I want to find the biaxial strain in the (0001) plane at which CdBr2 (R-3m) has a basal-plane lattice thermal conductivity at 300 K of 2.2 W/(m K), to within 0.1 W/(m K). The runs use PET-OMat-S+D3(BJ) in UPET 0.3.1. The setup allows runs at -1.2, 0, +1.2 and +2.4 %, with no settings in between or beyond these.

The first run, at +2.4 %, gives 1.5 W/(m K).

Only one direction is open now. The first run used the setting at the edge of the range and fell short, so the next run uses 0 %. Its result is 2.2 W/(m K).

This lies within the tolerance of the target, so the search ends here.